Using UPET with PET-MAD-S 1.6, we calculate the volume per atom of 15 crystals of space group R-3m one at a time, until one reaches 12.7 Å³ within 0.8 Å³. The table below lists the mean atomic mass of each candidate, which is already known.

```
candidate   mean atomic mass (u)
AgAuCl2                       94
ScTaC2                        62
AlHgO2                        65
Sc5Ga2N7                      33
AlCu                          45
CdPbTe2                      144
InAuO2                        86
Nb2WMo2                      112
TiVC2                         31
AgHF2                         37
ZrZn2AuPd4                   106
CuBiBr4                       99
CoNiSi4                       38
Cs2LiScCl6                    53
Pb4TeSe3                     149
```

Guiding the search is a trend seen earlier in crystals of space group R-3m, whose members with a higher mean atomic mass mostly show a larger volume per atom. First up is ZrZn2AuPd4: 15.8 Å³. Too high. Moving to a lower mean atomic mass, we try AgAuCl2 (94 u) and get 21.2 Å³. Against expectation, AgAuCl2 took the value away from the target. Clearly more than mean atomic mass matters here, and the search goes on. With the result too high, we turn to Cs2LiScCl6, which has a lower mean atomic mass (53 u). Result: 27.7 Å³. With Cs2LiScCl6, the value moved away from the target despite the rule of thumb. Since mean atomic mass does not settle it alone, the search continues. With the result too high, we turn to TiVC2, which has a lower mean atomic mass (31 u). Result: 9.6 Å³. Since the result falls short, the next pick has a higher mean atomic mass: AlCu at 45 u, yielding 13.4 Å³. AlCu meets the target with 13.4 Å³, after five runs.